At which share of Ga replaced by In does the Debye temperature of Ga3AsP2 (Cmc2_1) reach 262.2 K, within 4.0 K? Calculations with PET-OMAD-S in UPET 0.3.1 answer this. Keep in mind that the crystal can be computed at 16.7, 66.7, 83.3 and 100 % only.

Starting at 16.7 %, we obtain 340.8 K. Next comes 66.7 %, which gives 289.4 K. It is chosen because the first run, made at the extreme setting, gave a value that was too high, so only settings on the opposite side are left to try. From a straight line through the two latest points, the target should be near 93 %. At 100 %, the nearest possible setting, we get 262.7 K. No more runs are needed, since this result is within the tolerance of the target.